The question here is which biaxial strain in the (0001) plane gives Ni4Si3Ge (R3) a mean nearest-neighbour distance of 2.346 Å, to within 0.002 Å. Calculations with PET-OMat-S, run in UPET 0.3.1, are used to answer it. The possible settings for a run are limited to -3.6, -2.4, -1.2 and 0 %, so the answer has to be found among these values.

Starting at 0 %, the result is 2.377 Å. The present result is too high, and stretching a crystal usually moves its atoms apart. This points to −2.4 % as the next setting. There the value comes out at 2.354 Å. From the last two results a linear estimate of −3.2 % follows. The nearest available setting to this is −3.6 %, which gives 2.346 Å. The result lies close enough to the target of 2.346 Å, and the search stops after three runs.

The following table gathers the runs described so far, listed in the sequence in which they were performed.

| strain (%) | mean nearest-neighbour distance (Å) |
|---|---|
| 0 | 2.377 |
| −2.4 | 2.354 |
| −3.6 | 2.346 |